To find the share of Lu replaced by Ti that gives LuN (rock salt) a density of 9.29 g/cm³ within 0.30 g/cm³, I ran a series of PBEsol calculations with ABINIT. I could run the calculations only at the following settings: 0, 25, 50, 75 and 100 %.

At 25 %, the first calculation yielded 10.90 g/cm³.

Too high a value and no indication of direction led to a second run, at 50 %, which yielded 9.42 g/cm³.

The target is met at 50 %, with 9.42 g/cm³.